# Screening crystals of space group P-6m2 that contain nitrogen by lattice parameter a

One at a time, candidates from 9 crystals of space group P-6m2 that contain nitrogen are calculated with LDA in CP2K until one shows a lattice parameter a of 3.6984 Å, within 0.0100 Å. Below, each candidate is listed with its mean atomic mass, which is already known.

```json
[
  {"candidate": "B4PN3", "mean atomic mass (u)": 14.5},
  {"candidate": "Mg2MoN2Cl", "mean atomic mass (u)": 34.7},
  {"candidate": "YAlN2", "mean atomic mass (u)": 36.0},
  {"candidate": "V2SiS2N2", "mean atomic mass (u)": 31.7},
  {"candidate": "Ga2B2AsN3", "mean atomic mass (u)": 34.8},
  {"candidate": "AlP5N6", "mean atomic mass (u)": 22.2},
  {"candidate": "B4SbN3", "mean atomic mass (u)": 25.9},
  {"candidate": "CoBN2", "mean atomic mass (u)": 24.4},
  {"candidate": "B4AsN3", "mean atomic mass (u)": 20.0}
]
```

For crystals of space group P-6m2 that contain nitrogen, previous results indicate that the lattice parameter a is mostly larger where the mean atomic mass is higher. The search uses this to select candidates.

B4PN3 is taken first, with a result of 2.7008 Å. Since the value is too low, YAlN2 is chosen next for its higher mean atomic mass of 36.0 u. It yields 3.6995 Å. With this result the search is complete after two runs, and this crystal is the one sought.